**A crystal with a chosen elastic constant C44 from among crystals that contain vanadium**

We search 11 crystals that contain vanadium for one with an elastic constant C44 of 41.5 GPa (to within 7.0 GPa), calculating candidates one by one with PET-OMat-S in UPET 0.3.1.

The table below lists the formation energy for every candidate, taken from earlier calculations.

| candidate | structure | formation energy (eV/atom) |
|---|---|---|
| LaVN2 | P4/mmm | -0.553 |
| TiVMnCu | P4mm | -0.122 |
| Hf3VWC5 | R3m | -0.657 |
| Ta4V6SiPb | P-3m1 | -0.081 |
| NbVN2 | P6_3/mmc | -1.036 |
| VPdSi | P-62m | -0.480 |
| V5W2N7 | P-6m2 | -0.978 |
| HfVN2 | P-3m1 | -1.151 |
| NbVN2 | P3m1 | -0.810 |
| VCo2Si2 | I4/mmm | -0.354 |
| V2Se8I | I422 | -0.436 |

Among crystals that contain vanadium, a higher formation energy has mostly gone with a lower elastic constant C44 in earlier results. We use this to pick candidates.

1. We start with NbVN2 (P6_3/mmc), which gives 224.0 GPa.
2. The result is above the target. Next is TiVMnCu, with a higher formation energy of -0.122 eV/atom, giving 44.0 GPa.

The search ends here, since this crystal is the one that matches 41.5 GPa.